Among 11 crystals that contain arsenic, a crystal with a minimum direct gap of 0.357 eV, within 0.070 eV, was sought by calculating the minimum direct gap of one candidate after another with rSCAN in GPAW.

Earlier calculations give the volume per atom for each candidate, as shown below.

```
candidate	structure	volume per atom (Å³)
LiZnAs	half-Heusler	17.18
In3AsP2	P3m1	26.53
Al2Ga2AsP3	Pm	21.08
AgAsO3	R3m	14.35
Al4As3P	Amm2	22.26
Al2InSbAs2	I-4m2	26.71
Al2AsP	Cm	21.64
Al3AsP2	P3m1	21.26
Ga4As3P	Amm2	22.29
Ga3Sb2As	I-4m2	26.73
In4As3P	P-43m	27.61
```

For crystals that contain arsenic, earlier calculations indicate that the minimum direct gap is mostly smaller where the volume per atom is larger. The search made use of this.

The first candidate is Al2AsP, whose minimum direct gap comes out as 2.073 eV. The value being too high, the search turns to In4As3P, which has a larger volume per atom (27.61 Å³). Its calculated value is 0.292 eV. Its result meets the target of 0.357 eV within the tolerance, which identifies it as the crystal sought.